The workflow calculates the band gap of 12 crystals of three elements, one at a time. It stops when a result lies within 0.10 eV of 2.53 eV. The calculations use revPBE in GPAW. r2SCAN was used for an earlier relaxation of the crystal structures. The mean atomic mass of every candidate is already known and is listed below.

```
candidate  structure  mean atomic mass (u)
ZrTiO4          P2_1                  33.8
WGeO4          P2_13                  53.4
VWO5            I4mm                  45.0
Ge2SnTe3      P4/mmm                 107.8
BaPd2As2      P4/mmm                 100.0
NaAuTe4         P2/c                 121.7
KYS2            R-3m                  48.0
AlIn2P3         Imm2                  58.3
TiSiO4          Pmma                  23.3
Pd6SiGe2         P-6                  90.2
CdPbSe2        P-4m2                 119.4
Pt2NCl         P-4m2                 109.9
```

The choice of candidates is guided by earlier results for crystals of three elements. In these, the band gap is mostly smaller when the mean atomic mass is higher.

Candidate one is BaPd2As2. It yields 0.00 eV.

The result lies below the target. The search moves to a lower mean atomic mass. The next candidate is ZrTiO4, with 33.8 u. It yields 2.48 eV.

This crystal is the one that was looked for. The search ends here.